Selecting one of the crystals that contain germanium by its band gap

The band gap is to be calculated with r2SCAN+D3(BJ)-ATM in the unnamed plane-wave code, one crystal at a time, until one of 11 crystals that contain germanium is found with a value of 5.82 eV, within 0.20 eV.

Earlier calculations give the mean nearest-neighbour distance for every candidate, as the following table shows.

| candidate | structure | mean nearest-neighbour distance (Å) |
|---|---|---|
| ZrSi2GeO8 | Pm | 1.8307 |
| VGe2 | P6_222 | 2.5757 |
| Hf2SiGeO8 | I-4m2 | 1.7521 |
| W2MoSi4Ge2 | C2 | 2.5636 |
| TiNbSi3Ge | C222 | 2.5551 |
| CdGeAs2 | I-42d | 2.4861 |
| ZrGeO4 | P2/c | 1.9014 |
| Si3GeO8 | P1 | 1.6238 |
| Si3GeO8 | Cmmm | 1.7735 |
| W2MoSiGe5 | C2 | 2.6058 |
| W2MoSi3Ge3 | C2 | 2.5949 |

Earlier results for crystals that contain germanium show that those with a larger mean nearest-neighbour distance mostly have a smaller band gap. This guides the choice of the next candidate. The first run is for CdGeAs2 and gives 0.17 eV. Because the last result falls short of the target, Si3GeO8 (P1) is taken next for its smaller mean nearest-neighbour distance of 1.6238 Å. Its result is 5.78 eV. That is within the tolerance, so this is the crystal the search was meant to find.